Looking for the right substitution energy among point defects in crystals that contain lutetium

Among 14 point defects in crystals that contain lutetium, we calculate the substitution energy of one candidate at a time with PBE in the unnamed code, looking for one within 0.20 eV of 3.46 eV. From previous calculations, the candidates have these values of distance to the site's neighbours:

| candidate | crystal structure | defect | mean distance to neighbours (Å) |
|---|---|---|---|
| LuScPt2Bi2 | R3m | Au-doped, cell of 24 atoms | 2.9306 |
| LuRu2Si2 | I4/mmm | Ge-doped, cell of 25 atoms | 2.4491 |
| LuInAu2 | Heusler | Zn-doped, cell of 32 atoms | 3.0131 |
| Lu2TaNbO8 | P2 | N-doped, cell of 24 atoms | 2.0025 |
| NaLuS2 | R-3m | Cd-doped, cell of 28 atoms | 2.9033 |
| LuScAl2O6 | P-3m1 | Cl-doped, cell of 30 atoms | 2.2100 |
| LuGa5Co | P4/mmm | Al-doped, cell of 28 atoms | 2.4859 |
| LuAl7Au3 | R-3c | Cd-doped, cell of 44 atoms | 2.7018 |
| LuGaIn2O6 | R3 | N-doped, cell of 40 atoms | 2.2342 |
| Lu8Te | P-62m | La-doped, cell of 27 atoms | 3.5559 |
| LuNi2B2C | I4/mmm | Ag-doped, cell of 30 atoms | 2.2706 |
| LuMnCoSi2 | I-4m2 | Ti-doped, cell of 25 atoms | 3.0241 |
| LuScSi2O7 | C2 | Ca-doped, cell of 44 atoms | 2.3572 |
| LuCu5 | F-43m | Pt-doped, cell of 24 atoms | 2.5567 |

For point defects in crystals that contain lutetium, earlier results show that distance to the site's neighbours and substitution energy tend to move in opposite directions: a larger distance to the site's neighbours mostly means a lower substitution energy. We use this to pick the next candidate.

Au-doped LuScPt2Bi2 goes first, and its substitution energy comes out at 1.32 eV. The value lies below the target. A crystal with a smaller distance to the site's neighbours should help, so Al-doped LuGa5Co (2.4859 Å) is next, giving -0.09 eV. Al-doped LuGa5Co breaks the rule of thumb. Its result lies further from the target, which shows that the distance to the site's neighbours alone does not decide the outcome. Since the value falls short, we look for a smaller distance to the site's neighbours and choose N-doped Lu2TaNbO8, with 2.0025 Å. Its result is 5.20 eV. A straight line through the last two results puts the target at a distance to the site's neighbours of about 2.1615 Å. Of the crystals left, Cl-doped LuScAl2O6 comes closest, at 2.2100 Å, and it gives 5.60 eV. The result for Cl-doped LuScAl2O6 moved away from the target, against the rule of thumb, so the distance to the site's neighbours is not all that counts. The search goes on. Since the value lies above the target, Ge-doped LuRu2Si2 follows, with its larger distance to the site's neighbours of 2.4491 Å. It yields 0.70 eV. Drawing a straight line through the last two points suggests a distance to the site's neighbours of roughly 2.3144 Å. The nearest remaining candidate is Ca-doped LuScSi2O7 (2.3572 Å), which gives 3.51 eV. This crystal fits the target of 3.46 eV, and the search ends here.